At which pressure does the shortest interatomic distance of GaAs (zinc blende) reach 2.163 Å, within 0.020 Å? This is answered by calculations with r2SCAN in the unnamed code. Within this protocol, a run can be made at each of -2, -1, 0, 0.9, 1.8, 4.2, 4.5, 9, 15, 18, 22.5, 30, 45 and 60 GPa, and at no setting outside this list.

Starting at 0 GPa, the result is 2.454 Å. The value so far is too high. Since pressure usually brings the atoms closer together, the next run moves to 4.5 GPa, which gives 2.409 Å. Assuming a straight-line dependence through the last two runs, the target would be met at about 29.10 GPa. At 30 GPa, the nearest available setting, the result is 2.264 Å. The last two runs, joined by a straight line, point to roughly 47.76 GPa. The closest setting that can be used is 45 GPa, and it yields 2.212 Å. From the last two results a linear estimate of 59.13 GPa follows. The nearest available setting to this is 60 GPa, which gives 2.171 Å. This value satisfies the tolerance, so the protocol stops at this point.